**Finding the biaxial strain in the (001) plane at which Cd6TeSe2S3 (Cm) reaches a given strain normal to the plane**

The target is a strain normal to the plane of -0.58 % for Cd6TeSe2S3 (Cm), within 0.10 %, and the setting to find is the biaxial strain in the (001) plane. The runs used MACE-MPA-0 in MACE 0.3.16. We can only run the calculations at -1, -0.5, +0.5 and +1 %.

The first run, at -1 %, gives 1.15 %.

The value so far is too high. Since a crystal that is stretched in a plane usually gets thinner across it, the next run was +0.5 %, which gave -0.57 %.

This lies within the tolerance of the target, which ends the search.